The biaxial strain in the (100) plane at which CaLi4B2O6 (Pnnm) attains a given volume per atom

At what biaxial strain in the (100) plane does the volume per atom of CaLi4B2O6 (Pnnm) come to 10.257 Å³, within 0.030 Å³? This is settled by calculations with PET-MAD-S 1.6 in UPET. Runs could be performed at -1.5, 0, +1.5 and +3 % and at no other settings.

At 0 %, the first run yields 9.859 Å³.

The result is too low, and because stretching a crystal usually gives it more volume, the search moves to +3 %, where the value is 10.247 Å³. With this value inside the tolerance, no further runs are needed.